We want the biaxial strain in the (0001) plane at which Ti2TaW3 (P3m1) has a density of 13.67 g/cm³, within 0.01 g/cm³. To find it, runs are made with PET-OMat-S in UPET. Runs are possible at -0.8, 0, +0.8 and +1.6 % and at no other settings.

The search starts at 0 %. The result there is 13.86 g/cm³.

So far the result is too high. Given that stretching a crystal usually lowers its density, the setting on the side indicated is +0.8 %, and it yields 13.76 g/cm³.

The last two points, joined by a straight line, reach the target at about +1.52 %. The closest available setting, +1.6 %, gives 13.67 g/cm³.

That is close enough to the target to count, and the search ends here.